**Matching the minimum direct gap of GaP (zinc blende) to a target by changing the pressure**

This section finds the pressure that gives GaP (zinc blende) a minimum direct gap of 1.722 eV. The tolerance is 0.009 eV. LDA+SOC calculations in GPAW 26.7.0 are used. Structures were taken from an earlier relaxation with PBEsol. Only the settings 0, 0.5, 1 and 2 GPa can be used.

A first calculation at 1 GPa yields 1.823 eV. The value is too high, and the direction is not yet known. A run at 0.5 GPa gives 1.776 eV. From a straight line through the last two points, the target lies at about -0.07 GPa. The run at 0 GPa gives 1.727 eV. That is close enough to 1.722 eV. No further runs are needed.